Screening crystals that contain chlorine for a given band gap

The task is to find a band gap of 3.00 eV, within 0.10 eV, among 11 crystals that contain chlorine. Candidates are calculated one at a time using PBEsol in VASP 6.6.1.

Below is the formation energy of each candidate, as obtained in earlier calculations.

| candidate | structure | formation energy (eV/atom) |
|---|---|---|
| BaSr3Cl8 | Pm-3m | −2.5715 |
| Na2ReCl6 | Fm-3m | −1.1208 |
| KCdCl3 | cubic perovskite | −1.4421 |
| Cs2GeSnBrCl5 | Pmmm | −1.4117 |
| KYCd2Cl8 | Cm | −1.5753 |
| AlCuNCl | R3m | −0.0766 |
| NaTiNCl | R3m | −1.2611 |
| Tl2ICl | Amm2 | −0.8157 |
| Cs2Ge2Br3Cl3 | Cm | −1.3267 |
| Tl2OsBr3Cl3 | Fmm2 | −0.6733 |
| PbCl2 | fluorite | −1.1820 |

Candidates are chosen using a trend seen in earlier results for crystals that contain chlorine. Those with a higher formation energy mostly show a smaller band gap.

1. The first candidate is BaSr3Cl8, and its band gap comes out as 5.18 eV.
2. This is too high, so the next candidate has a higher formation energy: KYCd2Cl8, with −1.5753 eV/atom. It gives 3.03 eV.

The result is close enough to 3.00 eV, and this crystal completes the search.